This entry seeks, among 16 crystals of space group R3m that contain sulfur, one with a Young's modulus of 32.2 GPa, within 2.0 GPa. The Young's modulus is calculated for one candidate at a time with PET-OMat-S+D3(BJ) in UPET 0.3.1.

Known values of the formation energy from earlier calculations are collected for all candidates here.

\begin{tabular}{lr}
\hline
candidate & formation energy (eV/atom) \\
\hline
MoSeS & -0.8446 \\
InSbTe2S & -0.2284 \\
InBiS3 & -0.5643 \\
BiSb3S6 & -0.3730 \\
Zn7Se2S5 & -0.8032 \\
Bi2TeSeS & -0.3818 \\
Cd4HgS5 & -0.5850 \\
TaCu3SeS3 & -0.5705 \\
Hg5TeSe2S2 & -0.1359 \\
In4Se3S & -0.5130 \\
Bi2Sb2Se3S3 & -0.3508 \\
BiSb3Te3S3 & -0.2153 \\
MoTeS & -0.6029 \\
Al4TeSe2S & -0.5830 \\
SbAsTe2S & -0.1372 \\
In8TeSe6S & -0.4709 \\
\hline
\end{tabular}

In earlier results for crystals of space group R3m that contain sulfur, crystals whose formation energy is higher mostly had a lower Young's modulus. The search follows this rule within the family.

A first calculation, for MoTeS, yields 91.1 GPa. Too high a value calls for a higher formation energy. The candidate Hg5TeSe2S2, with −0.1359 eV/atom, is calculated next and gives 33.7 GPa. With this result, the crystal sought has been found, and the search stops after two runs.